Among 10 crystals that contain gallium, one is sought whose band gap equals 3.6 eV within 0.1 eV. Each candidate is calculated in turn with vdW-DF in SIESTA 5.4.2. All structures had first been relaxed using PBEsol, and these calculations start from the relaxed geometries.

The following table gives the known mean atomic mass of every candidate.

```
candidate           mean atomic mass (u)
YAl2Ga5O12 (R3)                    34.17
ScAl2Ga5O12 (R3)                   31.98
GaInSbP (Cm)                       84.32
AlGaIn2P4 (Cm)                     56.28
AlGa3In2SbAs5 (Cm)                 80.18
AlGa3In2Sb6 (Cm)                   99.70
Ga2InBN4 (Pm)                      40.14
AlGaIn2As4 (Cm)                    78.25
Be4GaRe (F-43m)                    48.66
AlGaSe3 (Cm)                       66.72
```

For crystals that contain gallium, earlier results show a general trend: where the mean atomic mass is higher, the band gap is mostly smaller. This trend guides the choice.

1. The first candidate is AlGa3In2Sb6, whose band gap comes out as 0.0 eV.
2. This is too low, so the next candidate should have a lower mean atomic mass: Ga2InBN4, with 40.14 u. It gives 1.5 eV.
3. The value falls short of the target. The next choice is ScAl2Ga5O12, which has a lower mean atomic mass of 31.98 u, and the calculation gives 3.6 eV.

Since this result is within the tolerance of the target value, the search among the candidates is complete.